The aim was to find the share of P replaced by N for which the lattice parameter b of Al4AsP3 (Amm2) equals 7.87 Å within 0.05 Å. All runs used PET-OMat-S in UPET 0.3.1. Calculations are available only at the following settings: 0, 33.3, 66.7 and 100 %.

The search started at 33.3 % with a result of 7.50 Å.

This is too low, and since the direction of change is not yet known, a second run was made at 0 %. It gives 7.87 Å.

This agrees with the target of 7.87 Å within the tolerance, and the search ends after two runs.